# Pressure as a control on the mean nearest-neighbour distance of BeTe (NiAs type)

To determine the pressure that gives BeTe (NiAs type) a mean nearest-neighbour distance of 2.52 Å (within 0.01 Å), I performed calculations with r2SCAN in GPAW 26.7.0. The available data are limited to the settings 0, 5, 10 and 20 GPa.

A first calculation at 0 GPa yields 2.69 Å.
The search has so far produced a value that is too high. As pressure usually brings the atoms closer together, the setting to try next is 10 GPa. Its result is 2.58 Å.
On a linear estimate from the last two runs, the target lies at about 15.5 GPa. The next run was therefore at 20 GPa, which is as close as the settings allow, and it gives 2.52 Å.
This lies within the tolerance of the target, so I end the search here, after three runs.